The aim is to identify which of 13 crystals that contain zinc has a band gap of 2.0 eV, within 0.1 eV. The band gap is calculated for one candidate at a time, using LDA in FLEUR MaX-R8.1. All calculations were performed on structures that had been relaxed beforehand with PBEsol.

The table below gives the known mean atomic mass of every candidate.

```
candidate   structure  mean atomic mass (u)
Zn3PbSe2S2       Cmm2                  78.2
CaZnCdSb2        P3m1                  92.3
Zn3TeSeS         Imm2                  72.5
ZnCdHgTe3        P3m1                 126.9
Zn3CdSe4         P3m1                  78.1
Y2ZnPdSn4      P4/mmm                 103.1
MgSc4ZnO8       F-43m                  28.4
LiZnPTe4          I-4                  87.7
ZnCu        CsCl type                  64.5
Zn3CdSeS3         R3m                  60.5
MgZnSe2          R-3m                  61.9
LiZn7           P-6m2                  58.1
ZnGa4CdO8       F-43m                  41.8
```

Previous calculations on crystals that contain zinc show a tendency for the band gap to be smaller when the mean atomic mass is higher. This tendency informs the choice of the next candidate.

1. Zn3PbSe2S2 is taken as the first candidate. The calculated band gap is 0.6 eV.
2. Since the result falls short of the target, the next candidate should have a lower mean atomic mass. ZnGa4CdO8, at 41.8 u, is selected and yields 2.0 eV.

This is the crystal that was sought, and the search concludes here.